At which pressure does the shear modulus of SiC (zinc blende) reach 202 GPa, within 1 GPa? We answer this with calculations using PBEsol in Quantum ESPRESSO 7.5. Runs are available at 0, 5, 10 and 20 GPa and at no other settings.

A first calculation at 0 GPa yields 188 GPa. The value from the first run, made at the end of the range, is too low. The remaining settings all lie on one side, so 5 GPa comes next. It yields 192 GPa. A linear estimate from the last two runs points to about 17.5 GPa. The nearest setting available is 20 GPa, and there the result is 201 GPa. That result is close enough to 202 GPa, and we can stop.

For reference, here are all the runs from this section, in the order they were carried out.

| pressure (GPa) | shear modulus (GPa) |
|---|---|
| 0 | 188 |
| 5 | 192 |
| 20 | 201 |